Using PET-OMat-S in UPET, the elastic constant C44 is calculated for candidates from 11 crystals of the CsCl type that contain nickel in turn until one lies within 4.0 GPa of 103.0 GPa.

The table lists the volume per atom of each candidate, taken from earlier calculations.

```
candidate  volume per atom (Å³)
ZrNi                      16.47
NiSi                      11.25
TiNi                      13.56
ZnNi                      12.02
MnNi                      12.35
AlNi                      12.02
BeNi                       8.82
NiB                        7.94
InNi                      15.59
GaNi                      12.35
NiCu                      11.24
```

The candidates are crystals of the CsCl type that contain nickel. For such crystals of the CsCl type that contain nickel, earlier results link a larger volume per atom with a lower elastic constant C44 in most cases. The choice relies on this link. NiCu is calculated first and gives 128.3 GPa. The value exceeds the target, so the search moves to a larger volume per atom. MnNi, at 12.35 Å³, gives 98.5 GPa. The result is too low, so the next candidate has a smaller volume per atom: ZnNi, at 12.02 Å³. It gives 105.8 GPa. This is within the tolerance. The search ends after three runs with this crystal.